# Screening crystals that contain magnesium for a target formation energy

The task is to pick out, among 14 crystals that contain magnesium, one with a formation energy of -2.7538 eV/atom, within 0.1000 eV/atom. Each candidate is calculated in turn with MACE-MPA-0 in MACE 0.3.16.

The table below gathers the mean nearest-neighbour distance of each candidate, taken from earlier calculations.

| candidate | mean nearest-neighbour distance (Å) |
|---|---|
| Mg3Si2GeAs6 (P31m) | 2.43 |
| Mg2SeS (P3m1) | 2.50 |
| CaYMg4 (F-43m) | 3.23 |
| MgZnCuO3 (P3m1) | 1.98 |
| Mg2P2O7 (C2/m) | 1.64 |
| MgTiSe3 (Cm) | 2.54 |
| LuMg2 (cubic Laves) | 3.16 |
| Mg3Cd3SeS5 (P3m1) | 2.52 |
| Mg4Ta2Se9 (P-3c1) | 2.60 |
| MgAuP (Pnma) | 2.53 |
| Mg2HfTiO6 (P4mm) | 1.93 |
| BaMgAsCl (P4/nmm) | 2.70 |
| LaMgSi (I4_1md) | 2.84 |
| Mg2GeSn2O8 (C2/m) | 1.98 |

The choice is guided by a trend seen in earlier results for crystals that contain magnesium: those with a larger mean nearest-neighbour distance mostly have a higher formation energy as well.

1. First in line is Mg4Ta2Se9, with a calculated formation energy of -0.8865 eV/atom.
2. Being too high, the result points towards a smaller mean nearest-neighbour distance, so Mg2P2O7 is tried next. Its mean nearest-neighbour distance is 1.64 Å, and it yields -2.7136 eV/atom.

The result sits close enough to the target to settle the matter, and the search ends with this crystal after two runs.